A volume per atom of 20.89 Å³, to within 0.50 Å³, is sought among 9 crystals that contain beryllium. Each candidate in turn is calculated with PBE in VASP.

Each candidate is listed below together with its mean atomic mass, which is already known.

```
candidate,structure,mean atomic mass (u)
BeSnAs4,F-43m,71.24
BeB12,Pm-3m,10.67
Be3Te2S,P-6m2,52.38
Be3BiAs,Pm-3m,62.19
BeN,R3m,11.51
BeB3N3,P6mm,11.92
TaBe,CsCl type,94.98
BeAl6,Pm-3m,24.41
Y2Be2Pb,P4/mmm,80.61
```

In earlier results for crystals that contain beryllium, a larger volume per atom was mostly found where the mean atomic mass was higher. This relation, limited to crystals that contain beryllium, is used to select candidates.

The search starts with Y2Be2Pb, which gives 22.85 Å³. The result is above the target, which points to a crystal with a lower mean atomic mass. Be3BiAs, whose mean atomic mass is 62.19 u, gives 20.74 Å³. Being within the tolerance, this crystal satisfies the search, and no further candidates are examined.